Finding which of the crystals of three elements reach a wanted band gap

Here 14 crystals of three elements are screened for a band gap of 1.21 eV, within 0.20 eV. The band gap of each candidate is computed separately with PBE+D3 in Quantum ESPRESSO. The crystal structures had been relaxed with LDA before these calculations.

The mean atomic mass of each candidate is already known and listed below.

```
candidate,structure,mean atomic mass (u)
Si2CO6,C2,18.24
SiGe5N8,Pm,35.95
Al2InP3,P3m1,43.62
InAuO,Cmme,109.26
MgGeO3,R-3,28.99
Al2InAs3,P3m1,65.59
SrSnS2,P2_1/c,67.61
AlB5N6,Cm,13.76
In3AsP2,P3m1,80.22
Zn2AsBr,R3m,71.40
Al2InSb3,P3m1,89.01
Mg3Zn5O8,Pm,32.99
BaSnS2,P2_1/c,80.04
InCuO,Cmme,64.79
```

Within crystals of three elements, earlier results show a trend. Those whose mean atomic mass is higher mostly have a band gap that is smaller. This trend guides which candidate is taken next.

The first candidate, MgGeO3, gives 4.32 eV. Since the result lies above the target, a crystal with a higher mean atomic mass is taken next: Zn2AsBr, at 71.40 u, which gives 0.00 eV. A straight line through the last two points indicates a mean atomic mass of about 59.52 u, and InCuO, whose mean atomic mass of 64.79 u is the nearest among the rest, returns 0.00 eV. A result that is too low calls for a lower mean atomic mass. The candidate Al2InP3 has 43.62 u. It yields 1.26 eV. The target was 1.21 eV, and this result lies within the tolerance. This crystal is therefore the one that was sought.